At which biaxial strain in the (11-20) plane does the in-plane stress of IrTe2 (CdI2 type) reach −1.5 GPa, within 0.1 GPa? We answer this with rev-vdW-DF2 calculations in CP2K. The calculations can be set up for the following settings and no others: -1.5, -0.75, +0.75 and +1.5 %.

The search begins at +0.75 %, with a result of 0.6 GPa. It is known that more stretching needs more tensile stress. The value so far is too high, so the next run uses −0.75 %, with a result of −0.7 GPa.

A straight line through the last two runs reaches the target at about −1.67 %. The nearest available setting is −1.5 %, which gives −1.5 GPa. The result lies within the tolerance, and the target of −1.5 GPa is met after three runs.

The following table summarizes every run in the order in which it was performed.

| strain (%) | in-plane stress (GPa) |
|---|---|
| 0.75 | 0.6 |
| −0.75 | −0.7 |
| −1.5 | −1.5 |